The question for SiC (P3m1) is at which biaxial strain in the (0001) plane its band gap reaches 1.70 eV, within 0.01 eV. We answer it with PBEsol calculations in VASP 6.6.1. The geometries were taken as relaxed with PBE, a different method from the one used for these results. We can run the calculations at 0, +1, +2 and +3 % and at no other settings.

Starting point: +2 %, which gives 1.60 eV. Since the result is too low and a single run gives no direction, we add a run at 0 %, which gives 1.70 eV. The search ends here, since this is within the tolerance. Total: two runs.